### Pressure as a control on the volume per atom of Co2Ge (P6_3/mmc)

We ask at which pressure the volume per atom of Co2Ge (P6_3/mmc) reaches 11.289 Å³, within 0.020 Å³, and answer this with calculations using PBE in VASP 6.6.1. Runs are available at 0, 2, 4, 6 and 8 GPa and at no other settings.

The search starts at 0 GPa, where the result is 11.561 Å³. The value so far is too high. Since pressure lowers the volume per atom, the search moves to 4 GPa, which gives 11.345 Å³. The last step goes the right way but not far enough, so the next run moves further, to 8 GPa, and gives 11.149 Å³. Drawing a straight line through the two latest results puts the target near 5.1 GPa. At 6 GPa, the closest setting on offer, the result is 11.245 Å³. Between the adjacent settings 4 GPa and 6 GPa, the result passes through 11.289 Å³, but neither setting comes within the tolerance. Of the two, 6 GPa lies closer, giving 11.245 Å³. Interpolating linearly, the target corresponds to roughly 5.1 GPa.

The runs discussed above appear in order in the following table.

| pressure (GPa) | volume per atom (Å³) |
|---|---|
| 0 | 11.561 |
| 4 | 11.345 |
| 8 | 11.149 |
| 6 | 11.245 |